PBEsol calculations in VASP 6.6.1 locate the biaxial strain in the (001) plane that gives Al2SbAs (P-4m2) a density of 3.967 g/cm³, within 0.008 g/cm³. The setup permits calculations at -2, -1, 0, +1 and +2 % and at no other settings.

The search begins at 0 %, which gives 4.001 g/cm³.

The current result is too high, and stretching a crystal usually lowers its density. The search therefore tries +2 % next and obtains 3.927 g/cm³.

A straight line through the last two runs reaches the target at about +0.9 %. The nearest available setting is +1 %, which gives 3.963 g/cm³.

This lies within the tolerance around the target of 3.967 g/cm³, so the search stops after three runs.